## Finding a suitable Fermi velocity among crystals of space group P4/mmm

Here the question is which of 11 crystals of space group P4/mmm reaches a Fermi velocity of 1.760 ×10⁵ m/s, within 0.300 ×10⁵ m/s. The candidates are calculated with r2SCAN+D3(BJ) in VASP, one at a time.

For each candidate, the volume per atom is known from earlier calculations:

```
candidate  volume per atom (Å³)
ScAuO2                   14.111
AlAuO2                   12.411
TeSe3                    24.402
GaAuO2                   13.072
InAuO2                   14.675
ScAgO2                   13.924
GaInTe2                  27.378
Al2SbP                   19.649
LiCdH2                   11.490
GaInSe2                  22.564
InAgO2                   14.339
```

For crystals of space group P4/mmm, a larger volume per atom has mostly gone together with a higher Fermi velocity in earlier results. We use this to decide which candidate to try.

Our first choice is ScAgO2, and its Fermi velocity turns out to be 2.126 ×10⁵ m/s. This is above the target. A smaller volume per atom should help. GaAuO2 has a volume per atom of 13.072 Å³, and its result is 1.954 ×10⁵ m/s. Since the result lies within the tolerance of the target, this is the crystal we were searching for.